The question was which of 10 oxygen-doped crystals has a substitution energy of 0.692 eV, within 0.100 eV. The substitution energy had to be calculated with PBEsol in Quantum ESPRESSO 7.5 for one candidate at a time.

The following table gives the change in volume per atom of the candidates, taken from earlier calculations.

\begin{tabular}{lrrr}
\hline
candidate & crystal structure & defect & change in volume (\%) \\
\hline
InAlN2 & P3m1 & O-doped, cell of 36 atoms & 0.73 \\
Zr2HfNbN4 & P-6m2 & O-doped, cell of 32 atoms & 0.16 \\
TiMoN2 & P-3m1 & O-doped, cell of 36 atoms & 0.02 \\
Sc3InN4 & R-3m & O-doped, cell of 32 atoms & -0.14 \\
LiHF2 & R-3m & O-doped, cell of 32 atoms & 0.48 \\
HfNbN2 & P-6m2 & O-doped, cell of 36 atoms & 0.16 \\
HfTiN2 & P4/mmm & O-doped, cell of 32 atoms & 0.40 \\
YSc2N3 & I4/mmm & O-doped, cell of 30 atoms & -0.37 \\
Nb2CN & Amm2 & O-doped, cell of 24 atoms & 0.46 \\
CrB & Cmcm & O-doped, cell of 24 atoms & 1.30 \\
\hline
\end{tabular}

Earlier results for oxygen-doped crystals show that those with a larger change in volume per atom mostly have a higher substitution energy. I used this to guide the choice of candidates.

The search began with O-doped Nb2CN, which gave -2.794 eV. That is too low, so I took a crystal with a larger change in volume per atom next: O-doped CrB, with a change in volume per atom of 1.30 %. It gave 0.726 eV. This is the crystal sought. The search took two runs in total.